To find a crystal with a bulk modulus of 204.04 GPa (within 5.00 GPa) among 12 crystals that contain hafnium, I ran PET-OMat-S calculations in UPET, one candidate after another.

The table below gives the volume per atom for each candidate, taken from earlier calculations.

| candidate | volume per atom (Å³) |
|---|---|
| HfV3O8 (P2/m) | 10.9 |
| HfMo2CN2 (P3m1) | 10.8 |
| HfCrW2N2 (P4mm) | 12.0 |
| HfNb3N4 (C2/m) | 11.1 |
| CsYHf2O6 (P4/mmm) | 14.1 |
| Hf3Ti2NbN6 (Amm2) | 10.9 |
| HfNbW2C3 (R3m) | 12.4 |
| Hf5SiN8 (R-3m) | 12.5 |
| ZrHfTiPdSi4 (Pm) | 16.2 |
| Ba2ZrHfO6 (P4/mmm) | 15.0 |
| BaSrHf2O6 (Fm-3m) | 14.5 |
| Zr2Hf2VN5 (R-3m) | 11.4 |

Among crystals that contain hafnium, a larger volume per atom usually goes with a lower bulk modulus, at least in earlier results. That steered which candidates I picked. Ba2ZrHfO6 was calculated first and gave a bulk modulus of 154.39 GPa. The value falls short, which calls for a smaller volume per atom. CsYHf2O6, with 14.1 Å³, gave 160.61 GPa. Since the result is below the target, I picked Hf5SiN8, whose volume per atom is smaller, at 12.5 Å³. It came out at 207.53 GPa. This crystal fits the target, so no further candidates needed checking.